## Searching crystals of four elements for a chosen net spin moment per atom

We had 10 crystals of four elements and wanted one with a net spin moment per atom of 0.8 μB, give or take 0.1 μB. Each candidate took its own PBEsol calculation in GPAW 26.7.0, one after the other.

Earlier calculations had already given us the density of states near the Fermi level of all the candidates. They are listed here.

| candidate | structure | DOS within 0.2 eV of the Fermi level (states/eV per atom) |
|---|---|---|
| CaLa2CrO6 | R-3 | 0.57 |
| BaYMn2O5 | P4/mmm | 0.30 |
| SrReTeO6 | P312 | 0.43 |
| LaFeAsO | P4/nmm | 0.49 |
| ZnCoSO | P3m1 | 0.65 |
| Y2MoN2O2 | P-6m2 | 0.28 |
| BaVSO2 | Pmm2 | 0.41 |
| BeCoNiGe | F-43m | 0.62 |
| Fe2Co2NiPt | Amm2 | 0.89 |
| Ba2CuTeO6 | I4/mmm | 0.17 |

The choice was guided by earlier results for crystals of four elements, where those with a higher density of states near the Fermi level mostly also had a larger net spin moment per atom.

1. The first candidate was Fe2Co2NiPt, and its net spin moment per atom came out as 1.6 μB.
2. With the result above the target, we chose CaLa2CrO6, which had a lower density of states near the Fermi level at 0.57 states/eV per atom, and got 0.2 μB.
3. The linear estimate from the last two results gave a density of states near the Fermi level of about 0.71 states/eV per atom for the target. Nearest among the rest was ZnCoSO, at 0.65 states/eV per atom, with a result of 0.7 μB.

That result met the target, and we were done after three runs.